The question is at which pressure the mean nearest-neighbour distance of CuAu (P4/mmm) reaches 2.661 Å, within 0.003 Å. Calculations with r2SCAN in VASP 6.6.1 answer it. Only the settings 0, 3, 6, 9 and 12 GPa are available for runs.

Starting at 0 GPa gives a value of 2.695 Å. The result up to now is too high. The relevant fact is that pressure usually brings the atoms closer together. This points toward 3 GPa. At 3 GPa the value is 2.678 Å.

The last two runs define a straight line. It meets the target at about 6.0 GPa. At 6 GPa, the nearest setting, the value is 2.663 Å. The result matches the target of 2.661 Å within the tolerance. The search stops after three runs.